Search among crystals with the zinc-blende structure for a crystal with a prescribed minimum direct gap

The search concerned 11 crystals with the zinc-blende structure. A minimum direct gap of 3.531 eV, with a tolerance of 0.100 eV, was to be found, and the candidates were calculated one at a time at the G0W0@PBE level with VASP 6.6.1. The calculations were based on structures relaxed in advance with PBE.

The table below gives the previously known mean atomic mass of each candidate.

| candidate | mean atomic mass (u) |
|---|---|
| CuBr | 71.7 |
| TlI | 165.6 |
| GaP | 50.3 |
| BP | 20.9 |
| AlP | 29.0 |
| AgBr | 93.9 |
| ScN | 29.5 |
| BAs | 42.9 |
| GeC | 42.3 |
| BN | 12.4 |
| CdSe | 95.7 |

The selection is guided by earlier results for crystals with the zinc-blende structure, in which a higher mean atomic mass mostly went with a smaller minimum direct gap.

1. CuBr was calculated first, yielding a minimum direct gap of 1.236 eV.
2. The value falls short of the target. Accordingly, ScN, whose mean atomic mass is lower at 29.5 u, was calculated next and yielded 3.501 eV.

This crystal meets the tolerance and is recorded as the result of the search, which required two runs.